For Ag2Pd (Immm), where does the Fermi velocity hit 10.348 ×10⁵ m/s, to within 0.020 ×10⁵ m/s, as we vary the pressure? We find out with PBE in SIESTA 5.4.2. What we have to work with is a fixed set of settings, namely 0, 3, 6 and 9 GPa.

Our opening run at 0 GPa yields 10.211 ×10⁵ m/s. An extreme setting was tried first, and its value is too low. The search therefore moves to the remaining side, starting with 6 GPa, which yields 10.463 ×10⁵ m/s. The linear estimate from the last two runs is about 3.3 GPa. We take 3 GPa, as close as we can get, which gives 10.345 ×10⁵ m/s. That result is within the tolerance, and the search ends.